Aim: find the biaxial strain in the (10-10) plane at which AlGa2SbAs2 (P3m1) has a volume per atom of 25.530 Å³, within 0.050 Å³, using PBEsol in GPAW. We can run at 0, +1, +2 and +3 % only.

Starting at 0 % gives 24.863 Å³. Because stretching a crystal usually gives it more volume, a value that is too low points to +2 % as the next setting. It gives 25.542 Å³. The result is within tolerance, which ends the search after two runs. Interpolation between the runs puts exactly 25.530 Å³ at about +1.96 %.